To find the pressure at which Li4BrCl3 (R-3m) attains a density of 2.70 g/cm³, within 0.03 g/cm³, we performed a series of PET-OMat-S calculations with UPET. Since runs are possible only at 0, 2, 4 and 8 GPa, the answer is restricted to these values.

We began at 0 GPa, where the calculation yields 2.47 g/cm³. It is known that pressure raises the density. As the current result was too low, this pointed to 4 GPa as the next setting, and the run there gave 2.75 g/cm³.

Since the target falls between the values obtained at 0 GPa and 4 GPa, we chose 2 GPa, which lies between them, and obtained 2.62 g/cm³. No available setting reached the target of 2.70 g/cm³ within the tolerance. Although it lies between the results for the adjacent settings 2 GPa and 4 GPa, both miss it, with 4 GPa coming closest at 2.75 g/cm³. A straight line between the two results would reach the target at about 3.2 GPa.